**The share of Sc replaced by Al required for a target volume per atom in YSc4N5 (Immm)**

A series of PBE calculations with VASP 6.6.1 was used to identify the share of Sc replaced by Al at which the volume per atom of YSc4N5 (Immm) comes to 9.85 Å³, within 0.10 Å³. Calculations are available only at the following settings: 0, 25, 50, 75 and 100 %.

The first setting, 25 %, gives a value of 11.64 Å³. The result is too high. Because one run does not reveal the trend, a further calculation at 50 % was carried out, giving 11.20 Å³.

The direction was correct but the step too small, and a further run at 75 % yields 10.57 Å³. Continuing in the same direction, the calculation at 100 % gives 9.88 Å³. The result is within the tolerance, so no further runs were required.